Which of the 9 crystals that contain niobium has a Fermi velocity of 3.03 ×10⁵ m/s, within 0.20 ×10⁵ m/s? We calculate the Fermi velocity of one candidate after another with RPBE in GPAW 26.7.0. Each candidate's mean atomic mass is known already. These values are listed below.

| candidate | mean atomic mass (u) |
|---|---|
| TaNbC2 (P4/mmm) | 74.47 |
| NbNiPt (Imm2) | 115.56 |
| NbMo (R-3m) | 94.43 |
| NbN (rock salt) | 53.46 |
| NbPtRu2 (Heusler) | 122.53 |
| NbC (P6_3/mmc) | 52.46 |
| NbC (rock salt) | 52.46 |
| NbRu (CsCl type) | 96.99 |
| NbVC2 (P4/mmm) | 41.97 |

Since earlier results for crystals that contain niobium show that a higher mean atomic mass mostly comes with a lower Fermi velocity, we choose the next candidate with this in mind. The search starts with NbN, for which the result is 8.53 ×10⁵ m/s. Since the result is above the target, we turn to a crystal with a higher mean atomic mass, namely NbPtRu2 (122.53 u). It gives 2.99 ×10⁵ m/s. With 2.99 ×10⁵ m/s, NbPtRu2 meets the target of 3.03 ×10⁵ m/s, and the search ends after two runs.